## Setting the minimum direct gap of SrGaGeH (P3m1) through the biaxial strain in the (0001) plane

Search over biaxial strain in the (0001) plane for SrGaGeH (P3m1), target minimum direct gap 1.066 eV within 0.010 eV, using mBJ in VASP. Structures were relaxed beforehand with PBEsol. The settings are limited to 0, +0.5, +1 and +1.5 %.

The first setting, 0 %, gives 1.233 eV. Value too high at the extreme setting of the first run. That leaves settings on one side only. Next: +0.5 %, giving 1.153 eV. The last two points, joined by a straight line, give about +1.04 %. Closest available is +1 %, giving 1.072 eV. This lies within tolerance. No further runs are needed.